For Rh (fcc), I searched for the pressure that sets its density to 12.43 g/cm³, within 0.02 g/cm³, using optB88-vdW in VASP 6.6.1. The settings available to me were limited to 0, 2, 4, 6 and 8 GPa.

My first run, at 0 GPa, gives 12.18 g/cm³. So far the value was too low. It is well established that pressure raises the density, so the next setting to try was 2 GPa, and it gave 12.27 g/cm³. Fitting a straight line to the last two runs points to about 5.6 GPa. The nearest setting, 6 GPa, gives 12.44 g/cm³. That is close enough to the target of 12.43 g/cm³, so the search ends after three runs.